Here it is shown how the strain along [0001] under uniaxial stress can be found at which the volume per atom of SnS2 (P6_3mc) equals 23.18 Å³ to within 0.02 Å³. Each run is a calculation with r2SCAN+D3(BJ) in VASP 6.6.1. Runs are restricted to a fixed set of settings, namely 0, +0.5, +1 and +1.5 %.

The first run is made at 0 %, and a value of 22.96 Å³ is obtained.

A value that is too low has been obtained. As stretching a crystal usually gives it more volume, the next run is made at +0.5 %. This run yields 23.09 Å³.

A linear estimate from the last two runs puts the target at about +0.85 %. Since the nearest setting that can be used is +1 %, the next run is made there. It gives 23.19 Å³.

With 23.19 Å³ at +1 %, the target of 23.18 Å³ is met, after three runs in total.